Calculations with LDA in VASP were run on one candidate at a time to find which of 10 carbon-doped crystals had a substitution energy of 5.00 eV, within 0.10 eV. Earlier calculations had already given change in volume per atom for every candidate. These values are listed below.

```
candidate  crystal structure                     defect  change in volume (%)
Si5GeN8                   Pm  C-doped, cell of 42 atoms                   1.0
AlN                 wurtzite  C-doped, cell of 36 atoms                   1.0
AlGaB2N4                P3m1  C-doped, cell of 32 atoms                   0.4
Mg2SiGeN4                 Pc  C-doped, cell of 32 atoms                   1.2
MgSiN2                Pna2_1  C-doped, cell of 32 atoms                   1.3
BN                  wurtzite  C-doped, cell of 36 atoms                   0.8
Ga2PN                  P-4m2  C-doped, cell of 32 atoms                   0.1
WMo3N4                 P-6m2  C-doped, cell of 32 atoms                   0.2
Al3As2P                 Imm2  C-doped, cell of 30 atoms                  −3.6
AlInSbN                  R3m  C-doped, cell of 28 atoms                  −0.3
```

In earlier results for carbon-doped crystals, a higher substitution energy was mostly found where the change in volume per atom was larger. This trend guided the search. For the first candidate, C-doped Si5GeN8, the calculated substitution energy was 4.31 eV. Since the last result fell short of the target, C-doped MgSiN2 was tried next, as its change in volume per atom of 1.3 % was larger. It gave 4.94 eV. This crystal was accepted as the one sought, which ended the search.